The task is to find the strain along [001] under uniaxial stress at which ZnSn3O4 (I4mm) has a transverse strain of −0.086 %. A deviation of 0.010 % is allowed. Each run is a calculation with PBE+U+D3(BJ)-ATM, done in the unnamed code. The runs can be done at -2, -1, +1 and +2 %. No other settings are possible.

The first run is at −1 %. It gives 0.059 %. The value so far is too high. We know that a crystal that is stretched in one direction usually shrinks across it. So the next setting is +2 %, on the side this points to. It gives −0.080 %. The result lies within the tolerance. We are done after two runs.